At which biaxial strain in the (0001) plane does the mean nearest-neighbour distance of MgZn2In2O6 (R3m) come to 2.0164 Å, within 0.0008 Å? This is determined from MACE-MPA-0+D3(BJ) calculations carried out in MACE. The available runs are restricted to 0, +0.8, +1.6 and +2.4 %, and no intermediate settings can be computed.

The initial run is made at 0 % and yields 2.0114 Å. The current value is too low. It is known that stretching a crystal usually moves its atoms apart. The search therefore moves to +1.6 %, which yields 2.0220 Å. A straight line through the last two runs reaches the target at about +0.75 %. The nearest available setting, +0.8 %, gives 2.0168 Å. The target, 2.0164 Å, is thus reached within the tolerance after three runs.